## Cd4SeS3 (P3m1): density against share of Se replaced by Te

Search over share of Se replaced by Te for Cd4SeS3 (P3m1). Goal: density = 5.06 g/cm³ within 0.01 g/cm³. Runs: PBEsol, VASP. Runs are available only at 0, 33.3, 66.7 and 100 %.

Initial setting 66.7 %, result 5.15 g/cm³. Too high. One run does not show the direction, so a second run at 100 %: 5.18 g/cm³. Wrong direction. Next at 33.3 %, on the other side: 5.10 g/cm³. Continue further, to 0 %: 5.06 g/cm³. This is within the tolerance around the target of 5.06 g/cm³, so the search ends here after four runs.